Which strain along [001] under uniaxial stress gives WMo3N4 (C2/m) a uniaxial stress of 6.5 GPa, allowing 0.9 GPa? The answer comes from calculations with r2SCAN, run in VASP 6.6.1. Runs can only be done at -2, -1, +1 and +2 %. Nothing in between is available.

The search begins at +2 %, with a result of 9.1 GPa. We know that more stretching needs more tensile stress. With the value so far too high, the next setting to try is +1 %. It gives 4.6 GPa. The target lies between the results for +1 % and +2 %, two neighbouring settings, but neither result is within the tolerance. The closest is +1 %, with 4.6 GPa. A straight line between the two results reaches 6.5 GPa at about +1.4 %.